Search for the biaxial strain in the (001) plane that gives KLaSn2O6 (I-42m) the wanted in-plane stress

Calculations with MACE-MPA-0 (MACE 0.3.16) were used to establish which biaxial strain in the (001) plane brings the in-plane stress of KLaSn2O6 (I-42m) to 2.6 GPa, with a tolerance of 0.5 GPa. Runs are restricted to -2, -1, +1 and +2 %.

A value of 4.5 GPa is obtained in the first run, at +2 %. Because more stretching needs more tensile stress, a result that is too high points to -1 % as the next setting. That run gives -2.5 GPa. A linear estimate from the last two points puts the target near +1.2 %, so the next run is at +1 %, the closest available setting. It yields 2.3 GPa. This lies within the tolerance, so the search ends here.